This entry searches 9 cadmium vacancies for a defect formation energy of 3.539 eV, within 0.080 eV. Each candidate is calculated in turn with PET-OMat-S+D3(BJ) in UPET.

Earlier calculations provide these values of the maximum shift of a host atom:

| candidate | crystal structure | defect | max. shift of a host atom (Å) |
|---|---|---|---|
| CdHg3Te4 | P-43m | Cd vacancy, cell of 31 atoms | 0.40 |
| Cd6TeSe2S3 | Cm | Cd vacancy (site 5 of 6), cell of 35 atoms | 0.26 |
| Cd4TeSeS2 | R3m | Cd vacancy (next to 1 S and 3 Se), cell of 31 atoms | 0.29 |
| MgZn2CdS4 | P3m1 | Cd vacancy, cell of 31 atoms | 0.20 |
| Cd6SeS5 | Cm | Cd vacancy (site 3 of 6), cell of 23 atoms | 0.30 |
| Zn4Cd2Te3S3 | Cm | Cd vacancy (next to 2 S and 2 Te), cell of 35 atoms | 1.00 |
| Cd8Te6SeS | Pmm2 | Cd vacancy (next to 2 Se and 2 Te), cell of 31 atoms | 0.44 |
| Cd5HgS6 | Cm | Cd vacancy (site 1 of 5), cell of 23 atoms | 0.19 |
| Zn2Cd2SeS3 | P3m1 | Cd vacancy (site 2 of 2), cell of 31 atoms | 0.15 |

Earlier data on cadmium vacancies link the maximum shift of a host atom to the defect formation energy. A larger maximum shift of a host atom there mostly means a lower defect formation energy. This directs the search.

1. The search starts with the Cd vacancy in Zn4Cd2Te3S3. The result is 1.844 eV.
2. Below the target. The search turns to the Cd vacancy in Cd8Te6SeS, whose maximum shift of a host atom is 0.44 Å, a smaller value. Its result is 2.295 eV.
3. The value falls short. Moving to a smaller maximum shift of a host atom, the next candidate is the Cd vacancy in Zn2Cd2SeS3 (0.15 Å). It gives 3.580 eV.

This crystal is the match. The search took three runs.